**Which of the crystals that contain germanium has the wanted band gap**

Target: a band gap of 3.99 eV, give or take 0.20 eV. Candidates: 13 crystals that contain germanium. Method: revPBE+D3(BJ) in CP2K, one crystal per run.

Known mean nearest-neighbour distances of the candidates, from earlier calculations:

| candidate | structure | mean nearest-neighbour distance (Å) |
|---|---|---|
| Zn2GeP2Cl2 | C2 | 2.3138 |
| SiGeSn2O8 | P2/m | 1.8925 |
| Ge3N4 | Fd-3m | 1.9287 |
| Rb2GeSnIBr5 | Pmmm | 3.0545 |
| In2Ge2O7 | C2/m | 1.8320 |
| GeO2 | I4_1/amd | 1.8841 |
| Ge11Sn5 | P3m1 | 2.5231 |
| GeSnO4 | I-4m2 | 1.9429 |
| Hg2GeSnO5 | P3m1 | 2.1802 |
| KAlGeO4 | P6_3 | 1.9200 |
| SiGe2C | P-4m2 | 2.1402 |
| Si2GeN4 | P2_1/m | 1.7420 |
| Si3Ge2SnC2 | P3m1 | 2.0608 |

The choice is guided by earlier results for crystals that contain germanium, in which a larger mean nearest-neighbour distance mostly meant a smaller band gap.

The first run, for GeO2, gives 2.00 eV. Since that is too low, we pick a crystal with a smaller mean nearest-neighbour distance, namely Si2GeN4 at 1.7420 Å. It gives 3.88 eV. That matches the target of 3.99 eV, so this crystal is the one, found after two runs.